Which of 12 crystals that contain magnesium has a mean nearest-neighbour distance of 2.9261 Å, within 0.0400 Å? To find out, we run PBEsol+D3 calculations in SIESTA 5.4.2, one candidate per run. What we have to start with is the mean atomic mass of each one:

| candidate | mean atomic mass (u) |
|---|---|
| MgTe (NiAs type) | 76.0 |
| MgZnSe2 (R3m) | 61.9 |
| CaMg2Bi2 (P-3m1) | 101.3 |
| MgCd2Te3 (P3m1) | 105.3 |
| Mg2HgTe2Se (I-4m2) | 97.2 |
| Mg3CdO4 (Amm2) | 31.2 |
| Mg6SiGe2 (Immm) | 35.5 |
| MgBe2P2 (P-3m1) | 20.9 |
| Mg6SiGeSn (Imm2) | 40.6 |
| Mg4SeO3 (Pm-3m) | 28.0 |
| BaLi2MgAsPO8 (P3) | 29.2 |
| MgCd5S6 (P31m) | 64.9 |

Going by earlier results for crystals that contain magnesium, those whose mean atomic mass is higher mostly have a mean nearest-neighbour distance that is larger. That steers the next pick. The first candidate is Mg6SiGe2, and it gives 2.7351 Å. This undershoots. The search turns to Mg6SiGeSn, whose mean atomic mass is higher at 40.6 u. The result is 2.7598 Å. From a straight line through the last two results, we'd want a mean atomic mass around 74.9 u. That points to MgTe (76.0 u), with a result of 2.9540 Å. That matches 2.9261 Å, so the search ends here after three runs.